For TaVSiC (R3m), the strain along [0001] under uniaxial stress required for a mean nearest-neighbour distance of 2.212 Å within 0.001 Å is located by successive PET-MAD-S 1.6 runs in UPET. Calculations are available only at the following settings: -2, -1, 0, +1 and +2 %.

Starting at 0 %, the calculation returns 2.216 Å.

The result so far is too high. Given that stretching a crystal usually moves its atoms apart, −2 % is chosen next and yields 2.209 Å.

The linear estimate is −1.1 %. The nearest setting, −1 %, is calculated next and gives 2.212 Å.

This lies within the tolerance, and the search ends.